### A target surface energy among films with (0001) faces

Among 12 films with (0001) faces, we look for one with a surface energy of 1.92 J/m², to within 0.07 J/m². Candidates are calculated one after another with PET-OMAD-S in UPET.

From earlier calculations, the mean nearest-neighbour distance of every candidate is known. The values are:

| candidate | crystal structure | film | mean nearest-neighbour distance (Å) |
|---|---|---|---|
| B(0001) | R-3m | 8.3 Å | 1.709 |
| MoSi2(0001) | P6_222 | 10.9 Å | 2.501 |
| Na3Bi(0001) | P6_3/mmc | 19.3 Å | 3.157 |
| Ag(0001) | hcp | 7.1 Å | 2.854 |
| SnO2(0001) | P3_121 | 10.4 Å | 1.944 |
| Ti(0001) | hcp | 6.9 Å | 2.774 |
| Al2O3(0001) | P3_121 | 8.3 Å | 1.711 |
| In3Ni2(0001) | P-3m1 | 10.7 Å | 2.616 |
| NbGe2(0001) | P6_222 | 4.5 Å | 2.606 |
| TaSi2(0001) | P6_422 | 8.7 Å | 2.552 |
| ScSn3(0001) | P6_3/mmc | 5.6 Å | 3.121 |
| ScZn3(0001) | P6_3/mmc | 4.3 Å | 2.675 |

Within films with (0001) faces, earlier results show that candidates with a larger mean nearest-neighbour distance mostly have a lower surface energy. The next candidate is chosen accordingly. ScZn3(0001) is calculated first and gives 1.27 J/m². Too low, so a smaller mean nearest-neighbour distance is chosen: MoSi2(0001), at 2.501 Å. Result: 1.89 J/m². This crystal meets the target 1.92 J/m² within the tolerance, so it is the one sought. The search ends after two runs.